# Tuning the mean nearest-neighbour distance of Mo2Se3S (P-3m1) by biaxial strain in the (0001) plane

We look for the biaxial strain in the (0001) plane that brings the mean nearest-neighbour distance of Mo2Se3S (P-3m1) to 2.4893 Å, to within 0.0010 Å, calculating with PBE+D3(BJ) in VASP 6.6.1. Only the settings -1.5, -0.75, 0, +0.75 and +1.5 % were available for the calculations.

The first run, at +0.75 %, gives 2.4913 Å.

The value so far is too high. Since stretching a crystal usually moves its atoms apart, the next setting should lie on the side that corrects this, so we try 0 %, which gives 2.4863 Å.

The results for 0 % and +0.75 %, two neighbouring settings, bracket the target of 2.4893 Å, but each lies outside the tolerance. The nearest is the one for +0.75 %, which gives 2.4913 Å. A straight line between the two results crosses the target at about +0.45 %.